The task is to find the biaxial strain in the (010) plane at which SiGe2 (C2/m) has a density of 4.36 g/cm³. A deviation of 0.01 g/cm³ is allowed. Each run is a calculation with PET-OMAD-S, done in UPET. Calculations are available only at -0.5, 0, +0.5 and +1 %.

The first setting is +0.5 %. The value there is 4.38 g/cm³.

We have a value that is too high. It is known that stretching a crystal usually lowers its density. This points to +1 % as the next setting. That run gives 4.35 g/cm³.

This is within the tolerance, so the search ends.

The exact target of 4.36 g/cm³ would lie at about +0.833 %, by interpolation between the runs.